This section reports on a search among 11 crystals that contain oxygen for one with a density of 7.012 g/cm³, with a tolerance of 0.100 g/cm³. Each candidate is calculated in turn with PBE+D3(BJ) in the unnamed plane-wave code. The table below gives the known mean atomic mass for every candidate.

| candidate | structure | mean atomic mass (u) |
|---|---|---|
| MgSn3O4 | Cm | 55.6 |
| W4S3O5 | Cm | 76.0 |
| Sn2PbO3 | P2_1/m | 82.1 |
| Zn3Cu5O8 | P4mm | 40.1 |
| CdSnO2 | Pm | 65.8 |
| Sr2CaCu2As2O8 | I4/mmm | 41.3 |
| Si3GeO8 | C2/m | 23.7 |
| Sb4S3O3 | C2 | 63.1 |
| TiWO4 | P-6m2 | 49.3 |
| Sr2MgFe2Sb2O8 | I4/mmm | 45.5 |
| SnO | Cmce | 67.4 |

Within crystals that contain oxygen, earlier results suggest that the density is mostly higher where the mean atomic mass is higher. The candidates are chosen with this in mind.

1. The search started from CdSnO2, for which the calculated density is 6.337 g/cm³.
2. The result lies below the target. Accordingly, W4S3O5 was selected, whose mean atomic mass of 76.0 u is higher. Its calculation yielded 8.716 g/cm³.
3. Joining the last two results by a straight line gives a mean atomic mass of about 68.7 u for the target. Among those left, SnO (67.4 u) is nearest, and its result was 6.350 g/cm³.

The search has concluded without a match. On the basis of the results so far and the rule that guided the search, the wanted crystal should have a mean atomic mass between 67.4 u and 76.0 u, but none of the untried candidates falls in that interval. The closest result was that of SnO, at 6.350 g/cm³.